This search varies the biaxial strain in the (001) plane for TiTaAl6 (P4/mmm). The target is a strain normal to the plane of 0.21 %, give or take 0.04 %. The calculations use PET-MAD-S 1.6 in UPET 0.3.1. We can run at -1, -0.5, +0.5 and +1 %. No other settings are possible.

At +0.5 %, the first run yields −0.22 %. So far the result is too low. Since a crystal that is stretched in a plane usually gets thinner across it, the next run uses −0.5 %. The result is 0.20 %. The tolerance is met, so the search ends. It took two runs in total.